Among 12 crystals of three elements, one with a shear modulus of 11.7 GPa (tolerance 0.8 GPa) is sought. Candidates are calculated one by one using rVV10 in the unnamed code. Table of volumes per atom for all candidates, taken from earlier calculations:

| candidate | volume per atom (Å³) |
|---|---|
| W2Te3Se (P3m1) | 25.2 |
| Hf3MoS8 (P-3m1) | 21.6 |
| NbPt3S8 (P-3m1) | 20.0 |
| WMo3Te8 (Pmm2) | 26.6 |
| W3Te4S2 (P1) | 24.4 |
| SnSiO4 (Cmmm) | 10.3 |
| Zr2TiTe6 (C2/m) | 30.3 |
| Ge2TeSe (Pmc2_1) | 27.7 |
| GePbSe2 (R3m) | 28.8 |
| As3PSe6 (Pm) | 24.5 |
| Zr3TiTe8 (R-3m) | 31.5 |
| Ga2SeS (Cm) | 24.0 |

Earlier results for crystals of three elements show that those with a larger volume per atom mostly have a lower shear modulus. This guides the choice of candidates. The first candidate is Ga2SeS. Its shear modulus comes out as 18.9 GPa. Too high. Moving to a larger volume per atom, W2Te3Se (25.2 Å³) is calculated and yields 30.1 GPa. Contrary to the guiding rule, W2Te3Se is further from the target. Other factors besides volume per atom are involved, and the search goes on. Since the result is above target, GePbSe2 is chosen for its larger volume per atom of 28.8 Å³. It gives 15.3 GPa. By a linear estimate the target corresponds to a volume per atom of about 29.7 Å³. The nearest remaining candidate, Zr2TiTe6 (30.3 Å³), gives 18.6 GPa. Zr2TiTe6 deviates from the expected trend: its value moved away from the target. Volume per atom alone does not determine the outcome. Continuing. Since the result is above target, Zr3TiTe8 is chosen for its larger volume per atom of 31.5 Å³. It gives 11.3 GPa. This crystal meets the target, and no further candidates need to be checked.